Using UPET at the PET-OMat-S level, we search for the pressure at which ZnSb (Pbca) attains a mean nearest-neighbour distance of 2.622 Å, to within 0.005 Å. The settings considered here are limited to 0, 2, 4, 6 and 8 GPa.

At 0 GPa, the first run returns 2.684 Å.

The result to date is too high. It is established that pressure usually brings the atoms closer together, so the search continues with 4 GPa, for which a value of 2.622 Å is obtained. This value meets the target within the tolerance, and no further calculations are required.